### Finding the biaxial strain in the (001) plane that gives ZrRu (CsCl type) the required mean nearest-neighbour distance

We want the biaxial strain in the (001) plane at which ZrRu (CsCl type) has a mean nearest-neighbour distance of 2.7912 Å, to within 0.0040 Å. The runs below use WC in SIESTA. For this question, the choice is limited to -3, -1.5, 0, +1.5 and +3 %, since those are the only settings at which runs are possible.

Starting at 0 %, we obtain 2.8073 Å.

At this point the result is too high. It is known that stretching a crystal usually moves its atoms apart. Following that, the next run uses −3 %, and the value there is 2.7762 Å.

Drawing a straight line through the last two results, the target falls at about −1.6 %. The nearest setting we can use is −1.5 %. It gives 2.7907 Å.

This is acceptably close to the target of 2.7912 Å, so the search is complete.

The following table gives each run in turn, in the same order as they were made.

```
strain (%)  mean nearest-neighbour distance (Å)
0                                        2.8073
−3                                       2.7762
−1.5                                     2.7907
```